At which biaxial strain in the (100) plane does the volume per atom of MnAu (C2/m) reach 15.50 Å³? A deviation of 0.01 Å³ is allowed. The runs use PBEsol in GPAW 26.7.0. The settings at which a calculation may be performed are restricted to -1.5, -1, -0.5 and 0 %.

Start at 0 %. The result is 15.61 Å³. So far the result was too high. It is known that stretching a crystal usually gives it more volume. That pointed to −0.5 % as the next setting. The run gave 15.50 Å³. This result is within the tolerance. In total the search used two runs.